We search 10 crystals of space group Amm2 that contain carbon for a shear modulus of 31 GPa, within 3 GPa, with one PET-OMAD-S calculation in UPET per candidate. Earlier calculations give the following values of formation energy for the candidates.

| candidate | formation energy (eV/atom) |
|---|---|
| BaBC7 | -0.17 |
| TaNb4CN4 | -1.16 |
| Ta2NbCN2 | -0.99 |
| ZrSi3C4 | -0.01 |
| ZrHf3CN3 | -1.77 |
| GePb4C3 | 1.31 |
| Zr3HfCN3 | -1.76 |
| HfSi3C4 | -0.04 |
| Ta2Nb3C5 | -0.25 |
| TiSi3C4 | -0.12 |

Among crystals of space group Amm2 that contain carbon, a higher formation energy has mostly gone with a lower shear modulus in earlier results. The choice is guided by this.

For the first candidate, TaNb4CN4, the shear modulus is 182 GPa.

Since the result is too high, we turn to a higher formation energy and take GePb4C3 (1.31 eV/atom). It gives 30 GPa.

This result is within tolerance of the target, so this is the crystal sought.